Finding a target maximum zone-centre phonon frequency without LO shift among crystals that contain lead

Among 12 crystals that contain lead, we look for a maximum zone-centre phonon frequency without LO shift of 727 cm⁻¹, to within 10 cm⁻¹, running SevenNet-0+D3(BJ) in SevenNet 0.13.0 for one candidate after another.

The bulk modulus of each candidate is known from earlier calculations, as listed below.

| candidate | structure | bulk modulus (GPa) |
|---|---|---|
| Ba3ZrPb2O9 | P-3m1 | 115.6 |
| Li2GePbTe4 | I-4 | 25.9 |
| Ba2TiPbO6 | Fm-3m | 119.5 |
| ZrAl2PbO6 | P4/mmm | 209.5 |
| Ba2HfPbO6 | P4/mmm | 130.7 |
| Ba2TiPbO6 | P4/mmm | 129.2 |
| GePbO4 | Pmn2_1 | 152.3 |
| HfSnPb2O6 | C2/m | 160.7 |
| TaPbSbO6 | F-43m | 186.6 |
| La2ZrPbO6 | P2_1/c | 83.1 |
| In2Pb2O5 | Ima2 | 73.6 |
| SrHf2PbO6 | Imm2 | 167.4 |

Guiding the choice is a trend from earlier results for crystals that contain lead: those with a higher bulk modulus mostly have a higher maximum zone-centre phonon frequency without LO shift.

For SrHf2PbO6, the first candidate, the maximum zone-centre phonon frequency without LO shift is 795 cm⁻¹. With the value too high, GePbO4 is tried next for its lower bulk modulus of 152.3 GPa. Result: 720 cm⁻¹. The search ends here, after two runs: this crystal meets the target, 727 cm⁻¹.